The question here is which of 11 crystals of space group R-3m that contain tellurium has a lattice parameter a of 4.040 Å, within 0.020 Å. The lattice parameter a is calculated for one candidate at a time with PBE in CP2K 2026.2.

Listed below is the mean atomic mass of each candidate, which is already known.

```
candidate  mean atomic mass (u)
Hg2TeS                   140.21
Mn2TeS                    67.38
Sn2TeSe                  111.00
Ca2TeSe                   71.68
Pb2TeS                   143.51
Mg2TeS                    52.07
Ge2TeSe                   87.96
Pb2TeSe                  155.24
AlAgTe2                   97.51
LiAlTe2                   72.28
Y4Te2Se                   98.54
```

Within crystals of space group R-3m that contain tellurium, earlier results show that the lattice parameter a is mostly larger where the mean atomic mass is higher. This tendency guides the selection.

Starting with Ge2TeSe, the calculation gives 4.141 Å. To bring the value down, the next candidate is LiAlTe2, whose mean atomic mass is lower at 72.28 u. The result is 4.051 Å. Here the tolerance is met, and this crystal is the one that was looked for.